# Exercise: matching a maximum atomic spin moment within a set of films with (10-10) faces

We are given 11 films with (10-10) faces and need one with a maximum atomic spin moment of 3.45 μB, to within 0.07 μB. Candidates are calculated one by one using PBE in GPAW.

From earlier calculations we already have the density of states near the Fermi level for every candidate:

| candidate | crystal structure | film | DOS within 0.2 eV of the Fermi level (states/eV per atom) |
|---|---|---|---|
| Fe2Ni(10-10) | P-3m1 | 14.0 Å | 1.09 |
| Fe3Si2Pb(10-10) | – | 7 Å, Pb at the surface | 0.99 |
| CrTe(10-10) | NiAs type | 3.6 Å | 0.35 |
| TiCrS2(10-10) | P-3m1 | 8.8 Å | 0.60 |
| CrGeTe2(10-10) | – | 11 Å, Te at the surface | 0.35 |
| Nb3Mn3Sn2As4(10-10) | – | 9 Å, Sn at the surface | 0.84 |
| NbMnP2(10-10) | P-3m1 | 8.6 Å | 0.68 |
| CrSb(10-10) | NiAs type | 7.0 Å | 0.43 |
| TiAgGe(10-10) | – | 12 Å, Ag at the surface | 0.81 |
| Fe3Si2Ge(10-10) | – | 7 Å, Ge at the surface | 0.87 |
| ZnCo(10-10) | NiAs type | 6.8 Å | 0.89 |

Here we rely on earlier results for films with (10-10) faces, in which a higher density of states near the Fermi level mostly goes together with a smaller maximum atomic spin moment.

To start, we take Fe3Si2Ge(10-10), which gives 1.58 μB. To bring the value up, the next candidate has a lower density of states near the Fermi level: CrGeTe2(10-10) (0.35 states/eV per atom). It returns 3.41 μB. Here we have found the crystal in question, and no further run is needed.